This memo reports a search among 13 crystals of three elements for one with a minimum optical phonon frequency of 131.76 cm⁻¹, to within 5.00 cm⁻¹. Candidates are calculated one after another with SG4 using VASP.

From earlier calculations, the mean nearest-neighbour distance of each candidate is:

| candidate | mean nearest-neighbour distance (Å) |
|---|---|
| Ga2In5Sb7 (R3m) | 2.7453 |
| AlCuTe2 (Pmn2_1) | 2.5428 |
| Al2SbAs (R3m) | 2.5113 |
| ZrSiO4 (I4_1/amd) | 1.7134 |
| Sc2GaAg (P4/mmm) | 2.9113 |
| MgHfN2 (I4_1/amd) | 2.1827 |
| ZnHg3Te4 (P-43m) | 2.7114 |
| B2AsN (P-4m2) | 1.7657 |
| LaAlO3 (R-3c) | 2.0139 |
| Ga2In5As7 (R3m) | 2.5525 |
| InCuSe2 (I-42d) | 2.4494 |
| AlAgO2 (R-3m) | 1.9609 |
| AlAgTe2 (P-4m2) | 2.6669 |

Guided by earlier results for crystals of three elements, where a larger mean nearest-neighbour distance mostly came with a lower minimum optical phonon frequency, the search picks candidates accordingly. Run 1: Ga2In5As7, with 24.86 cm⁻¹. That is too low, so a crystal with a smaller mean nearest-neighbour distance is next: LaAlO3, with a mean nearest-neighbour distance of 2.0139 Å. It gives 22.58 cm⁻¹. Contrary to the trend, LaAlO3 moves the result away from the target. The search proceeds with mean nearest-neighbour distance as a rough guide only. Next, ZrSiO4, picked for its smaller mean nearest-neighbour distance of 1.7134 Å because the last value was too low. It returns 128.59 cm⁻¹. That matches the target of 131.76 cm⁻¹, and the search ends after three runs.